The runs below seek the pressure at which Al4GaP5 (Imm2) has a lattice parameter a of 3.925 Å, within 0.001 Å. All of them were carried out with GFN1-xTB in tblite. Because runs are possible only at 0, 0.5, 1 and 1.5 GPa, any setting outside this list lies beyond what the data set can address.

The search begins at 0 GPa, where the result is 3.943 Å. The result up to here was too high. Given that pressure usually shortens the lattice parameters, the appropriate next setting was 1 GPa, and it gave 3.925 Å. As this lies within the tolerance of the target, the search ended at this point.